The aim is to find, among 13 crystals that contain potassium, a crystal whose formation energy is -2.2226 eV/atom to within 0.0900 eV/atom. The formation energy was computed with PBE in CP2K 2026.2, one candidate at a time.

From earlier calculations, the volume per atom of each candidate is known. We list these values here.

| candidate | volume per atom (Å³) |
|---|---|
| K2ZrWO6 (P4/mmm) | 13.5 |
| KLiTa2O6 (R3) | 12.7 |
| CsK3Ta2Cl12 (P-4m2) | 29.9 |
| KCrP2O7 (C2) | 15.7 |
| K4Br3Cl (Pm-3m) | 36.5 |
| KH2N (P2_1/m) | 14.0 |
| K2ZrAlBO6 (R3m) | 14.7 |
| KNbSe3 (R3m) | 28.5 |
| KCl (rock salt) | 32.5 |
| K2WBr3Cl3 (Fmm2) | 30.3 |
| KBa4Bi3O (I4/mcm) | 40.1 |
| KNaPb7 (P3m1) | 36.4 |
| KTiO3 (P4mm) | 15.5 |

Earlier results for crystals that contain potassium show that those with a larger volume per atom mostly have a higher formation energy. We use this to guide the choice of candidates. The first candidate is K2WBr3Cl3, whose formation energy comes out as -1.2304 eV/atom. This is too high, so the next candidate should have a smaller volume per atom. We chose KTiO3, with a volume per atom of 15.5 Å³, which gives -2.2413 eV/atom. With this result, the crystal is identified after two runs.